**Selection of crystals of space group P312 by formation energy**

Among 10 crystals of space group P312, one is sought whose formation energy lies within 0.0500 eV/atom of -1.5601 eV/atom. Candidates are calculated one after the other, using LDA in GPAW.

Earlier calculations provide these values of the mean nearest-neighbour distance:

\begin{tabular}{lr}
\hline
candidate & mean nearest-neighbour distance (Å) \\
\hline
CdSnPbCl6 & 2.6374 \\
GaBiSeO6 & 1.8857 \\
V6BiN2 & 2.0598 \\
V6SbN2 & 2.0448 \\
GaBiSO6 & 1.7813 \\
V6AsN2 & 2.0133 \\
SrPtTeO6 & 1.9970 \\
GaBiTeO6 & 1.9714 \\
V6PN2 & 1.9987 \\
GaWBiO6 & 1.9638 \\
\hline
\end{tabular}

Earlier results for crystals of space group P312 show that a larger mean nearest-neighbour distance mostly goes with a higher formation energy. This guides the choice of candidates.

The first run is for V6PN2. Its formation energy is -0.8605 eV/atom. Above the target. The search turns to GaBiSO6, whose mean nearest-neighbour distance is 1.7813 Å, a smaller value. Its result is -1.5749 eV/atom. The crystal meets the target. No further candidates are needed.